We want to find the pressure at which KF (rock salt) has a volume per atom of 16.63 Å³, give or take 0.20 Å³. To get there we run PET-OMAD-S calculations in UPET. The settings we can run are 0, 5, 10 and 15 GPa, and those are the only ones available to us.

The first run is at 10 GPa, and it gives 15.42 Å³.

The result is too low. It helps to recall that pressure lowers the volume per atom. Following that, we try 0 GPa, which gives 18.71 Å³.

A straight line through the last two runs reaches the target at about 6.3 GPa. The nearest setting we can use is 5 GPa, and it gives 16.64 Å³.

That is within the tolerance of the target, so the search ends here.